The question was at which pressure the density of AlB2N3 (Cm) reaches 2.779 g/cm³, within 0.010 g/cm³. We answered it with r2SCAN+rVV10 calculations in VASP. Runs were only possible at 0, 1.5, 3 and 4.5 GPa.

At 0 GPa, the first calculation gave 2.752 g/cm³. Because pressure raises the density and the last result was too low, the next setting followed directly: 1.5 GPa. Its run gave 2.800 g/cm³. The search ended without a match. The target of 2.779 g/cm³ lay between the results for 0 GPa and 1.5 GPa, which are adjacent settings, yet both missed the tolerance. 1.5 GPa came closest at 2.800 g/cm³. Linear interpolation put the target at about 0.8 GPa.